### The minimum direct gap of crystals of space group Pm that contain oxygen and the choice of a suitable crystal

Among 9 crystals of space group Pm that contain oxygen, one is sought whose minimum direct gap equals 1.423 eV within 0.080 eV. The candidates are calculated one after the other with PBE in CP2K.

Earlier calculations give the following values of formation energy for the candidates.

\begin{tabular}{lr}
\hline
candidate & formation energy (eV/atom) \\
\hline
TiSi2SnO8 & -2.2803 \\
ZrSi2SnO8 & -2.3136 \\
K2TaNbO6 & -2.6253 \\
Al3InO6 & -2.4052 \\
HfSi2SnO8 & -2.3843 \\
LaLuAl2O6 & -2.9947 \\
MgSnO2 & -1.6323 \\
Li6WSiO8 & -2.3521 \\
La2YScO6 & -3.3943 \\
\hline
\end{tabular}

Among crystals of space group Pm that contain oxygen, the minimum direct gap has in earlier results mostly fallen as the formation energy rises, and the search is guided accordingly. The first candidate is K2TaNbO6, whose minimum direct gap comes out as 2.558 eV. The result lies above the target. The next choice is therefore MgSnO2, whose formation energy of -1.6323 eV/atom is higher. Its result is 0.729 eV. The value is too low. Taking TiSi2SnO8 next, whose formation energy is -2.2803 eV/atom and thus lower, gives 1.530 eV. Since the required formation energy should lie between -2.2803 eV/atom and -1.6323 eV/atom, as the results and the guiding rule indicate, and since no untried candidate has a formation energy in that interval, the search closes without a result. The closest value found was TiSi2SnO8's, 1.530 eV.